Using MACE-MPA-0 in MACE 0.3.16, we calculate the change in volume per atom of 15 indium-doped crystals that contain oxygen one by one until one reaches -3.34 % within 0.20 %.

The table below lists the distance to the site's neighbours of every candidate from earlier calculations.

| candidate | crystal structure | defect | mean distance to neighbours (Å) |
|---|---|---|---|
| Cu2O | Pn-3m | In-doped, cell of 48 atoms | 2.223 |
| BiVO4 | I4_1/a | In-doped, cell of 24 atoms | 2.362 |
| YAl3B4O12 | R32 | In-doped, cell of 40 atoms | 2.131 |
| TiIrO4 | P-42_1m | In-doped, cell of 24 atoms | 2.144 |
| Mg3ZnO4 | P3m1 | In-doped, cell of 32 atoms | 2.106 |
| PbO2 | Pbcn | In-doped, cell of 24 atoms | 2.193 |
| ZnAl2O4 | spinel | In-doped, cell of 28 atoms | 2.045 |
| NaTi2BiO6 | R3 | In-doped, cell of 40 atoms | 2.113 |
| YZnGaO4 | R3m | In-doped, cell of 28 atoms | 2.148 |
| CaLa2SnO6 | R-3 | In-doped, cell of 40 atoms | 2.177 |
| Cr2CoO4 | spinel | In-doped, cell of 28 atoms | 2.061 |
| TiSi2O6 | C222 | In-doped, cell of 36 atoms | 2.030 |
| MgZn2O3 | Cm | In-doped, cell of 36 atoms | 2.094 |
| ZrTi3O8 | C222 | In-doped, cell of 36 atoms | 2.168 |
| Ba2ZrPbO6 | P4/mmm | In-doped, cell of 40 atoms | 2.173 |

Earlier results for indium-doped crystals that contain oxygen show that those with a larger distance to the site's neighbours mostly have a smaller change in volume per atom. This guides the choice of candidates. The first candidate is In-doped CaLa2SnO6, and its change in volume per atom comes out as 1.13 %. The result exceeds the target. We therefore pick In-doped Cu2O, whose distance to the site's neighbours is larger at 2.223 Å, and obtain 1.55 %. The rule of thumb fails for In-doped Cu2O, whose result moves away from the target, showing that the distance to the site's neighbours does not settle everything. The search proceeds. Since the value lies above the target, we choose a larger distance to the site's neighbours and calculate In-doped BiVO4 (2.362 Å), which gives -3.26 %. That meets the target of -3.34 %: In-doped BiVO4 gives -3.26 %, after three runs in total.